# Crystals that contain nitrogen: identification of a crystal with a specified mean nearest-neighbour distance

Target: a mean nearest-neighbour distance of 2.059 Å within 0.030 Å, among 11 crystals that contain nitrogen. Each candidate was calculated individually with CHGNet 0.3.0 using the chgnet package. The following table lists the known mean atomic mass of each candidate.

| candidate | structure | mean atomic mass (u) |
|---|---|---|
| AlB2N3 | Cc | 15 |
| Ti5CN4 | I4/m | 31 |
| AlBN2 | Cm | 16 |
| Si3Ge3N8 | Cc | 30 |
| Sc3In2N5 | R-3m | 43 |
| Sc2B3N5 | R3m | 19 |
| Ti4ZnPbN2 | P-6m2 | 62 |
| TiVN2 | C2/m | 32 |
| V2WN3 | P3 | 55 |
| GaIn3N4 | Cm | 59 |
| Al7GaN8 | Cm | 23 |

Within crystals that contain nitrogen, earlier results link a higher mean atomic mass to a larger mean nearest-neighbour distance in most cases. The candidates were chosen on this basis. First, Sc2B3N5 was calculated. The result is 1.670 Å. Too low. Moving to a higher mean atomic mass, the next candidate is Sc3In2N5 (43 u), which yields 2.285 Å. Connecting the last two results by a straight line gives a mean atomic mass of about 34 u for the target. The next candidate, TiVN2 (32 u), gives 2.044 Å. This crystal is the one sought, and the search ends after three runs.